**A search for maximum zone-centre phonon frequency without LO shift among crystals that contain platinum**

Which of 16 crystals that contain platinum has a maximum zone-centre phonon frequency without LO shift of 162.98 cm⁻¹, within 9.00 cm⁻¹? The maximum zone-centre phonon frequency without LO shift is calculated with MACE-MPA-0 in MACE 0.3.16, one candidate at a time. The table below gives the known mean atomic mass of each candidate.

| candidate | structure | mean atomic mass (u) |
|---|---|---|
| TiPtSi2 | Pmn2_1 | 74.8 |
| Pt2SiGe | Pmn2_1 | 122.7 |
| Zn4CdAu2Pt | R-3m | 120.4 |
| CoCuPtMo9 | P4mm | 98.4 |
| BaPt4Si4 | I4/m | 114.4 |
| Ta2NiPtSi2 | P2_1/m | 112.0 |
| NiAgPt2 | R-3m | 139.2 |
| Al3Cu2Pt | Fmm2 | 67.2 |
| NiPtS2 | P-3m1 | 79.5 |
| Cu3AgPt2 | Pm | 114.8 |
| PdPtSiGe | Pm | 100.6 |
| CdPtPb | half-Heusler | 171.6 |
| TiCoPt2Si4 | Pm | 76.2 |
| AgPt | R-3m | 151.5 |
| Ni3Pd2PtSi3 | Pm | 74.3 |
| Mn2PdPt | Pmmm | 102.8 |

The choice is guided by a trend seen earlier for crystals that contain platinum: those with a higher mean atomic mass tend to have a lower maximum zone-centre phonon frequency without LO shift.

The search opens with CoCuPtMo9, and the result is 212.14 cm⁻¹. The result is above the target. Moving to a higher mean atomic mass, we try BaPt4Si4 (114.4 u), which gives 370.39 cm⁻¹. The result for BaPt4Si4 moved away from the target, against the rule of thumb, so mean atomic mass is not all that counts. The search goes on. Since the result is above the target, I picked CdPtPb, with a higher mean atomic mass of 171.6 u, and got 98.08 cm⁻¹. A linear estimate from the last two results points to a mean atomic mass of about 158.0 u. The closest remaining candidate is AgPt (151.5 u), which gives 165.33 cm⁻¹. This crystal meets the target, so the search is done.